Which biaxial strain in the (10-10) plane gives AlIn3O6 (R3) the band gap we want

Here's the question. At what biaxial strain in the (10-10) plane does the band gap of AlIn3O6 (R3) reach 1.611 eV, within 0.005 eV? We answer it with PBE calculations in VASP. The choices are -3, -2, -1 and 0 %. Those are the only settings we can run.

The first run is at 0 %, and it gives 1.563 eV. Too low at the extreme setting. So we can drop that end and look only the other way. -2 % is next. The result is 1.646 eV. Draw a straight line through the last two runs. It hits the target at about -1.2 %. The nearest setting we can use is -1 %. There we get 1.609 eV. This one is within the tolerance. So we are finished. It took three runs.

Here are all the runs, in the order we made them.

| strain (%) | band gap (eV) |
|---|---|
| 0 | 1.563 |
| -2 | 1.646 |
| -1 | 1.609 |